Search among films that contain tin for a target ionisation energy

Among 8 films that contain tin, one with an ionisation energy of 7.149 eV within 0.100 eV is searched for. Each candidate is calculated in turn with PBE using CP2K. Prior to these calculations, the structures had been relaxed with r2SCAN. The band gap of each candidate is known from earlier calculations and is listed below.

```
candidate          crystal structure             film  band gap (eV)
Ge2SnTe2Se(11-20)               P3m1            6.3 Å            0.7
SnO2(0001)                    P3_221           12.5 Å            1.6
Si2GeSn(11-20)                  P3m1  8.2 Å, H-capped            1.5
Si3Ge2Sn(11-20)                 P3m1  6.0 Å, H-capped            1.5
YAuSn(110)              half-Heusler            4.7 Å            0.4
GeSnO4(001)                   I4_1/a            5.4 Å            1.5
Si2Ge3Sn(100)                  I-4m2  6.1 Å, H-capped            1.1
SiSn(10-10)                 wurtzite  3.7 Å, H-capped            1.5
```

In choosing among the candidates, use is made of the observation that, for films that contain tin, a larger band gap mostly goes with a higher ionisation energy. The search starts with Si3Ge2Sn(11-20), for which 4.738 eV is obtained. This is too low, so a crystal with a larger band gap is taken next: SnO2(0001), with 1.6 eV. It gives 7.150 eV. This crystal is therefore the one that was sought, and the search ends.